Which of 11 crystals that contain cobalt has a formation energy of −1.403 eV/atom, within 0.100 eV/atom? The search answers this by calculating one candidate at a time with PBE+U in VASP 6.6.1.

The candidates and their known mean atomic mass are listed below.

```
candidate   structure  mean atomic mass (u)
CoCuF3           R-3c                  35.9
Gd3Co3C         Fd-3m                  94.4
EuCoGe2          Immm                  89.0
LaGdCo4Ni6       Pmmm                  73.7
TlCo2F6            P1                  48.5
LiNbCoO4       P4_322                  31.8
Rb5KCo2O5          Cm                  51.1
Li2HfCoF8         I-4                  33.6
Ca2Co3O5         C2/m                  33.7
Na2FeCoF7        Imma                  26.7
Gd12Co6Sn        Im-3                 124.2
```

For crystals that contain cobalt, earlier results link mean atomic mass and formation energy. A higher value of one mostly comes with a higher value of the other. The choice of candidates follows this.

Na2FeCoF7 is calculated first. It gives −2.739 eV/atom. This is below the target. The next crystal is LaGdCo4Ni6, whose mean atomic mass of 73.7 u is higher. It gives −0.191 eV/atom. A straight line through the last two results puts the target at a mean atomic mass of about 51.3 u. Among the remaining candidates, Rb5KCo2O5 comes nearest, at 51.1 u. It gives −1.371 eV/atom. The result matches the target of −1.403 eV/atom within the tolerance. The search ends with this crystal.